For TiTaSi2 (P-6m2), the volume per atom is to be brought to 15.49 Å³, within 0.01 Å³, by choosing the strain along [001] under uniaxial stress. Calculations with MACE-MPA-0 in MACE 0.3.16 at different settings settle the question. Calculations are available only at -1.2, 0, +1.2 and +2.4 %, so the answer has to be chosen from among these settings.

A first calculation at +2.4 % yields 15.53 Å³.

We know that stretching a crystal usually gives it more volume. With the value so far too high, this tells us to continue with +1.2 %, and that run yields 15.49 Å³. Since this lies within the tolerance of the target value, we stop here, having made two runs in total.